The Young's modulus of crystals of three elements and the choice of a crystal

Here the search runs over 12 crystals of three elements. The aim is a Young's modulus of 229.5 GPa, within 8.0 GPa, and each candidate is calculated separately with SevenNet-0 in SevenNet. Previous calculations provide the volume per atom for all candidates. They are shown in the table that follows.

| candidate | volume per atom (Å³) |
|---|---|
| Mg2TeSe (Pmn2_1) | 30.434 |
| PdRuGe2 (P2_1) | 15.242 |
| Nb6AlSb (F4_132) | 18.262 |
| Fe2PdPt (Pmmm) | 13.822 |
| MnFeB2 (Pmc2_1) | 8.186 |
| Nb3Al3C5 (P6_3/mmc) | 11.593 |
| MgGeN2 (I-42d) | 12.067 |
| NaInS (P4/mmm) | 28.266 |
| AlPtMo6 (Pm-3) | 15.634 |
| Si7Ge3Sn2 (P3m1) | 23.313 |
| Mg5Se2S3 (Cm) | 24.601 |
| Nb4CN3 (Pmmm) | 11.156 |

Earlier results for crystals of three elements show that those with a larger volume per atom mostly have a lower Young's modulus. This guides the choice of the next candidate. First we calculate Nb6AlSb, which gives 167.9 GPa. Too low. Following the rule of thumb, we choose Fe2PdPt, whose volume per atom of 13.822 Å³ is smaller, and find 158.2 GPa. With Fe2PdPt the value moved the wrong way. The volume per atom guides the search, but it does not decide everything, and we carry on. Since the value is too low, the next candidate is Nb4CN3, with a smaller volume per atom of 11.156 Å³. Its result is 192.4 GPa. The two latest results, taken on a straight line, point to a volume per atom of roughly 8.264 Å³. We choose MnFeB2, whose volume per atom of 8.186 Å³ is the nearest remaining, and obtain 236.3 GPa. The result meets the target of 229.5 GPa within the tolerance, and this crystal is the one sought.